### Finding the pressure that gives W2MoO9 (Cmmm) a target density

We want to find the pressure that brings the density of W2MoO9 (Cmmm) to 5.648 g/cm³, give or take 0.020 g/cm³, using PBE in VASP 6.6.1. Runs can be done at 0, 2.5, 5, 7.5 and 10 GPa, but not at any setting in between or beyond.

Our starting point is 0 GPa, which gives 5.480 g/cm³.

So far the value is too low. Since pressure raises the density, the next setting to try is 2.5 GPa, which gives 5.559 g/cm³.

A straight line through the last two runs reaches the target at about 5.3 GPa. The nearest available setting is 5 GPa, which gives 5.636 g/cm³.

This result is close enough, so no further runs are needed.

The table below lists every run described above, in the order in which they were made.

| pressure (GPa) | density (g/cm³) |
|---|---|
| 0 | 5.480 |
| 2.5 | 5.559 |
| 5 | 5.636 |